## Target effective hole mass among crystals of three elements

Goal: an effective hole mass of 1.72 mₑ, within 0.06 mₑ, among 9 crystals of three elements. One candidate per run, calculated with GLLB-SC in GPAW. The structures were relaxed beforehand with LDA. Earlier calculations give the minimum direct gap of each candidate:

| candidate | structure | minimum direct gap (eV) |
|---|---|---|
| Zn3TeS2 | P3m1 | 1.00 |
| Zn5CdTe6 | C222 | 1.04 |
| MgPbSe2 | P3m1 | 2.50 |
| GaInO3 | P6_3/mmc | 4.05 |
| HfPtGe | half-Heusler | 1.91 |
| BaCa2Sb2 | P-3m1 | 2.71 |
| Ge2SiN4 | P2_1/m | 4.97 |
| ScAl5N6 | R3 | 6.41 |
| LiBeAs | P4/nmm | 2.22 |

Earlier results for crystals of three elements indicate that those with a larger minimum direct gap mostly have a larger effective hole mass, and the search uses this. Zn5CdTe6 comes first and gives 0.27 mₑ. Since the value is too low, the next candidate is Ge2SiN4, whose minimum direct gap is larger (4.97 eV). Result: 1.74 mₑ. This crystal is the match, found after two runs.